## Determination of the biaxial strain in the (100) plane that sets the density of NiRuSi2 (P2_1)

The task is to find the biaxial strain in the (100) plane at which the density of NiRuSi2 (P2_1) reaches 7.37 g/cm³, within 0.01 g/cm³. This is determined by calculations with PET-OMat-S in UPET 0.3.1. Calculations are available only at the following settings: -0.8, 0, +0.8 and +1.6 %.

At 0 %, the calculated value is 7.31 g/cm³.

Stretching a crystal usually lowers its density, and the value so far is too low. The next run accordingly uses -0.8 % and yields 7.37 g/cm³.

The deviation from the target is within the tolerance, which ends the search.